**Locating the biaxial strain in the (100) plane at which ScNbGe2 (Pmn2_1) attains a given density**

We seek the biaxial strain in the (100) plane at which the density of ScNbGe2 (Pmn2_1) equals 6.556 g/cm³ to within 0.008 g/cm³. The calculations use PBE as implemented in GPAW. Runs are limited to -0.75, 0, +0.75 and +1.5 %, and no intermediate settings are available.

At 0 %, the starting point, the result is 6.613 g/cm³. So far the value is too high. It is known that stretching a crystal usually lowers its density. The search therefore moves to +1.5 %, which gives 6.501 g/cm³. From the last two runs, a linear estimate puts the target at roughly +0.76 %. The run at +0.75 %, the nearest available setting, gives 6.557 g/cm³. The result is within the tolerance of the target value, so no further runs are needed.

For reference, every run discussed so far is summarised below, in the order in which it was made.

```
strain (%)  density (g/cm³)
0                     6.613
1.5                   6.501
0.75                  6.557
```